# Screening crystals of space group I-4 for a target minimum direct gap

Among 12 crystals of space group I-4, I look for one whose minimum direct gap is 4.11 eV within 0.20 eV. Each candidate gets its own r2SCAN calculation in VASP. For the structures, I used the result of a relaxation with PBEsol done before these runs. The candidates and their known mean atomic mass are as follows.

```
candidate   mean atomic mass (u)
In2CdSe4                   93.99
CuAuRe2O8                  63.41
MgZn4O5                    36.58
SiGe5N8                    35.95
BaZrHfPbO6                 71.02
YV2InO8                    36.13
BPS4                       28.34
Al2AsPO8                   23.99
GaPO4                      27.45
ZrSi5N8                    24.55
BPSe4                      59.61
BPO4                       17.63
```

The choice follows what earlier results show for crystals of space group I-4, namely that the minimum direct gap tends to fall as the mean atomic mass rises. My first run is for BPSe4, and the result is 1.83 eV. Below the target. A crystal with a lower mean atomic mass comes next, SiGe5N8 with 35.95 u, giving 2.87 eV. Too low, so I move to a lower mean atomic mass and pick Al2AsPO8 (23.99 u). The result is 5.38 eV. The straight line through the last two results crosses the target at a mean atomic mass near 30.04 u. The nearest candidate still open is BPS4, with 28.34 u, and its result is 2.70 eV. The result is below the target. Next is ZrSi5N8, with a lower mean atomic mass of 24.55 u, which gives 3.93 eV. With this crystal the search is complete after five runs.